### Search over biaxial strain in the (010) plane for a target density in BaSn2PbO6 (Pmm2)

This search looks for the biaxial strain in the (010) plane that brings the density of BaSn2PbO6 (Pmm2) to 8.25 g/cm³ within 0.03 g/cm³. All runs use SevenNet-l3i5 in SevenNet 0.13.0. Only the settings -4.5, -3, -1.5 and 0 % were available for the runs.

At 0 %, the first run yields 7.75 g/cm³.

With the value too low, the choice of the next setting follows from the fact that stretching a crystal usually lowers its density. It is -1.5 %, with a result of 7.92 g/cm³.

According to a straight line through the two latest runs, the target should be met near -4.4 %. The nearest setting, -4.5 %, gives 8.25 g/cm³.

Here the target of 8.25 g/cm³ is met within the tolerance, after three runs in total.